To find the strain along [001] under uniaxial stress at which Ba2TiSnO6 (P4/mmm) has a minimum direct gap of 1.95 eV (within 0.01 eV), calculations were run with PBE using GPAW. Within this data set, results can only be looked up at 0, +0.75, +1.5 and +2.25 %.

At 0 %, the first calculation gives 2.06 eV. The first run used a setting at one end of the available range, and its value came out too high. Only settings on one side of it remain, so the next run uses +0.75 %. It gives 2.00 eV.

A linear estimate from the last two runs gives about +1.38 %. The next run is therefore at +1.5 %, the nearest available setting, and the result is 1.95 eV. This meets the target of 1.95 eV within the tolerance. The search took three runs in total.